### The biaxial strain in the (0001) plane needed for a target density in ScZnAlO4 (R3m)

We want the biaxial strain in the (0001) plane at which ScZnAlO4 (R3m) has a density of 4.382 g/cm³, to within 0.007 g/cm³. To find it we run r2SCAN in the unnamed plane-wave code at several settings. The setup allows runs at -1, 0, +1 and +2 % and at nothing in between.

At 0 % the result is 4.428 g/cm³. Our last value was too high, and since stretching a crystal usually lowers its density, we know where to look next. The run at +2 % gives 4.332 g/cm³. Fitting a straight line to the last two runs gives an estimate of about +1.0 %. We take +1 %, as close as we can get, and obtain 4.380 g/cm³. The result lies within the tolerance, and we stop the search at this point.